**The minimum direct gap of In2PN (Pmc2_1) as a function of thickness of a film with (110) faces**

Problem: determine the thickness of a film with (110) faces that gives In2PN (Pmc2_1) a minimum direct gap of 1.19 eV ± 0.03 eV. Method: WC, as run in SIESTA. Structural relaxation preceded the calculations and was done with PBEsol. Only the settings 6.6, 10, 13.3 and 16.6 Å can be computed.

At 13.3 Å, the starting point, the result is 0.63 eV. The value is below the target. Since a single point gives no direction, a second run follows at 16.6 Å. It gives 0.49 eV. The step was in the wrong direction. We go to the other side, to 10 Å, and obtain 0.83 eV. The last step went in the right direction but not far enough. The next run is at 6.6 Å, further on, and gives 1.19 eV. This meets the target of 1.19 eV within the tolerance. The search is complete.

For reference, the runs described so far are listed below in chronological order.

```
thickness (Å)  minimum direct gap (eV)
13.3                              0.63
16.6                              0.49
10                                0.83
6.6                               1.19
```